Target: minimum direct gap of ZnAg2SnS4 (I-4) equal to 6.79 eV within 0.01 eV, varying pressure. Method LC-ωPBE, code unnamed. The setting can only take the values 0, 2, 4 and 8 GPa.

I began at 0 GPa and got 6.76 eV. Too low at the extreme setting means the remaining settings are all on one side. The next run uses 4 GPa and returns 6.82 eV. A straight line through the last two runs hits the target at about 2.0 GPa. The nearest available setting is 2 GPa, which gives 6.80 eV. That is close enough to 6.79 eV to be within the tolerance, so no further runs are needed.